# Which of the crystals of space group I-4m2 that contain arsenic has the wanted isotopically pure lattice thermal conductivity at 300 K

Target: an isotopically pure lattice thermal conductivity at 300 K of 16.7 W/(m K), give or take 1.0 W/(m K). Candidates: 11 crystals of space group I-4m2 that contain arsenic. Method: r2SCAN in the unnamed code, one crystal per run. The mean atomic mass of every candidate is already known:

```
candidate    mean atomic mass (u)
Ga3SbAs2                     80.1
Ga3In2As5                    81.3
Al3Ga2As5                    59.5
AlGa2In2As5                  77.1
In2CuAsSe2                   87.7
In2CuAsTe2                  103.9
GaIn2As3                     87.4
Ga3As2P                      65.0
GaIn2SbAs2                   95.2
Al2In3As5                    77.3
GaIn2As2P                    80.0
```

Earlier results for crystals of space group I-4m2 that contain arsenic show that those with a higher mean atomic mass mostly have a lower isotopically pure lattice thermal conductivity at 300 K. That guides the choice here.

1. We start with Ga3As2P, which gives 37.3 W/(m K).
2. Above target. Next is In2CuAsSe2, with a higher mean atomic mass of 87.7 u. Result: 7.3 W/(m K).
3. Linear estimate from the last two results: a mean atomic mass of about 80.6 u. The closest remaining candidate is Ga3SbAs2 (80.1 u). Result: 24.2 W/(m K).
4. A linear estimate puts the required mean atomic mass at about 83.5 u. Among the remaining crystals Ga3In2As5, at 81.3 u, is nearest. Its result is 18.1 W/(m K).
5. Since that is too high, we pick a crystal with a higher mean atomic mass, namely GaIn2As3 at 87.4 u. It gives 17.1 W/(m K).

That fits, so the search stops with this crystal after five runs.